Among 10 crystals of space group I-4, one with a band gap of 0.786 eV, within 0.050 eV, was sought. Each candidate was calculated in turn with PBE in GPAW. The structures used here had first been relaxed with PBEsol.

Known values of mean atomic mass for the candidates are listed below.

```
candidate,mean atomic mass (u)
MgCdGe2P4,51
ZnIn2Se4,87
Ga4SbAsP2,67
In5SbP4,82
Al5SbP4,38
GaInB2N4,33
Cu2SnPbTe4,120
Ga5SbP4,59
ZnCu2SiS4,44
ZnCu2SiTe4,91
```

Candidates were chosen using a trend seen in earlier results for crystals of space group I-4, where a higher mean atomic mass mostly came with a smaller band gap.

1. The first calculation, for Cu2SnPbTe4, gave a band gap of 0.000 eV.
2. To raise the value, a lower mean atomic mass was needed. ZnCu2SiTe4, with a mean atomic mass of 91 u, came next and gave 0.450 eV.
3. From the last two results, a straight line pointed to a mean atomic mass of about 69 u. The remaining crystal closest to this was Ga4SbAsP2, with 67 u. Its result was 0.810 eV.

With this, the crystal matching 0.786 eV had been found, after three runs.